Problem: determine the thickness of a film with (11-20) faces that gives ZnCd2HgO4 (P3m1) a band gap of 0.5 eV ± 0.1 eV. Method: PBEsol, as run in the unnamed plane-wave code. For this question, the available settings are 3.5, 5.2, 6.9 and 8.7 Å only.

We begin at 3.5 Å, which yields 1.3 eV. An extreme setting was used first, and the value it produced is above the target. Because no setting lies further out, the search proceeds inward to 5.2 Å, which gives 1.0 eV. Continuing in the same direction, the next run is at 8.7 Å, giving 0.6 eV. This meets the target of 0.5 eV within the tolerance. The search is complete.